We look for the share of Ge replaced by Si that gives GePbCl6 (P312) a mean nearest-neighbour distance of 2.32 Å, to within 0.01 Å. Each run is a MACE-MPA-0+D3(BJ) calculation in MACE. We may pick from 0, 33.3, 66.7 and 100 %. No other setting can be run.

The search begins at 33.3 %, with a result of 2.37 Å. Too high, then. With one run, the direction is not yet clear. We try 66.7 % next and get 2.35 Å.

Closer, but not there. A run further on, at 100 %, gives 2.32 Å. It meets the tolerance. In total the search took three runs.